We're looking among 11 crystals of space group P-3m1 for one with an effective hole mass of 0.173 mₑ, give or take 0.040 mₑ. Each candidate is calculated with GLLB-SC in GPAW 26.7.0, one after the other. One thing to keep in mind: the structures were relaxed beforehand with a different method, rev-vdW-DF2. The table below lists the minimum direct gap for every candidate, taken from earlier calculations.

```
candidate	minimum direct gap (eV)
MoTeSe	1.4
WMoTe4	1.2
WMoS4	1.8
GeBi2Sb2Se7	0.4
Sc2Ge2Se5	1.3
Sc2Ge2S5	1.6
CdBi4Te7	0.7
PtSnS4	1.9
CdGe2I6	3.1
BSbN2	3.0
ZrPtS4	1.7
```

The choice is guided by earlier results for crystals of space group P-3m1, in which a larger minimum direct gap mostly came with a larger effective hole mass.

Let's begin with WMoTe4. Its effective hole mass is 0.541 mₑ. The value is above the target, so we move to GeBi2Sb2Se7, with its smaller minimum direct gap of 0.4 eV. It gives 0.157 mₑ. Since the result is within the tolerance of the target value, this is the crystal we wanted.